At which strain along [010] under uniaxial stress does the transverse strain of In4As2PN (Pm) come to -0.77 %, within 0.08 %? I answered this with calculations using GFN1-xTB in tblite 0.8.0. Only -2.4, -1.2, +1.2 and +2.4 % can be used as settings.

Starting at -1.2 %, I obtain 0.38 %. I found the value to be too high. As a crystal that is stretched in one direction usually shrinks across it, the next setting to try was +2.4 %, and it gave -0.81 %. This is within the tolerance of the target, so I stopped the search here.